### Which of the crystals of two elements has the maximum zone-centre phonon frequency without LO shift we need

The question for this entry: which of 12 crystals of two elements has a maximum zone-centre phonon frequency without LO shift of 92.79 cm⁻¹, within 10.00 cm⁻¹? We calculate the maximum zone-centre phonon frequency without LO shift with rev-vdW-DF2 in Quantum ESPRESSO, one candidate at a time.

Earlier calculations give the mean nearest-neighbour distance for each candidate, as listed below.

```
candidate	mean nearest-neighbour distance (Å)
SnO (P4/nmm)	2.245
CdO (rock salt)	2.372
MoS2 (P6_3/mmc)	2.412
PtSe2 (CdI2 type)	2.536
TiTe2 (CdI2 type)	2.769
BeI2 (Ibam)	2.428
SnS (Cmcm)	2.602
CdCl2 (R-3m)	2.660
MoSe2 (P6_3/mmc)	2.533
InBr (Cmcm)	3.032
GeO (P4/nmm)	2.083
PbO (Pmn2_1)	2.246
```

Among crystals of two elements, a larger mean nearest-neighbour distance mostly goes with a lower maximum zone-centre phonon frequency without LO shift, according to earlier results. This tells us where to look first. We start with BeI2, which gives 489.87 cm⁻¹. That is too high, so next we take a crystal with a larger mean nearest-neighbour distance: InBr, whose mean nearest-neighbour distance is 3.032 Å. It gives 93.26 cm⁻¹. This is close enough to the target of 92.79 cm⁻¹, and the search ends with this crystal after two runs.